Here the question is which of 9 crystals of three elements reaches a maximum atomic spin moment of 4.6 μB within 0.2 μB, answered by calculating one candidate at a time with PBE+U in VASP 6.6.1. Earlier calculations provide the volume per atom of each candidate, as given in the table below.

\begin{tabular}{lr}
\hline
candidate & volume per atom (Å³) \\
\hline
Mn3PbO7 (P2\_1/m) & 11.76 \\
GdPd4As6 (C2/c) & 19.99 \\
CoNi3O6 (Pm) & 10.06 \\
EuPd2Si (Pnma) & 19.12 \\
TaMnF7 (P2\_1/m) & 13.79 \\
EuPt2Ge2 (P2\_1/c) & 20.00 \\
K3VF6 (I4/mmm) & 18.04 \\
EuCu4P2 (P4\_2/mnm) & 15.09 \\
NaMn5O8 (Pmna) & 11.53 \\
\hline
\end{tabular}

For crystals of three elements, earlier results indicate that the maximum atomic spin moment is mostly larger where the volume per atom is larger. This relation was used to choose candidates.

For Mn3PbO7, the first candidate, the result is 3.5 μB. Below target. Next is TaMnF7, chosen for its larger volume per atom (13.79 Å³), with the result 4.7 μB. Thus TaMnF7 is the crystal sought, with 4.7 μB, found in two runs.